### The mean nearest-neighbour distance of WSiGe (P3_212) as a function of strain along [0001] under uniaxial stress

For WSiGe (P3_212), we seek the strain along [0001] under uniaxial stress at which the mean nearest-neighbour distance comes to 2.5747 Å within 0.0030 Å, using PBEsol calculations in the unnamed code. Calculations are available only at -1.5, -0.75, 0, +0.75 and +1.5 %, so the answer must be chosen from these settings.

In the first run, at 0 %, the value obtained is 2.6023 Å. Because stretching a crystal usually moves its atoms apart, a value that is too high calls for a move to -1.5 %. That setting gives 2.5765 Å. With this result inside the tolerance, the search stops.